**Sheets that contain hydrogen screened for a target electron affinity**

Among 8 sheets that contain hydrogen, one with an electron affinity of 1.958 eV to within 0.060 eV was sought. Candidates were calculated one at a time with r2SCAN+D3(BJ) in GPAW 26.7.0. The band gap of each candidate, known from earlier calculations, is listed in the following table.

```
candidate          form  band gap (eV)
SiH            2 layers           2.37
AlHO2          3 layers           5.26
CaH2O2         3 layers           4.52
ScHO2          2 layers           4.96
SnH4N2F2       2 layers           4.09
CdH2O2         2 layers           2.61
MgCdH4O4       2 layers           3.14
ZnCdH4O4   single layer           2.87
```

The choice of candidates was guided by earlier results for sheets that contain hydrogen, in which those with a larger band gap mostly show a smaller electron affinity.

The search opens with MgCdH4O4, whose electron affinity comes out at 1.163 eV.

Below target. Next is SiH, chosen for its smaller band gap (2.37 eV), with the result 2.902 eV.

A linear estimate from the last two results places the target near a band gap of 2.79 eV, so ZnCdH4O4, at 2.87 eV the closest among those left, is calculated next. It yields 1.464 eV.

Next, CdH2O2 is chosen, since its band gap of 2.61 eV lies nearest to 2.70 eV, where a straight line through the last two results meets the target. It gives 1.962 eV.

Because this result lies within the tolerance, this crystal is the one sought, identified after four runs.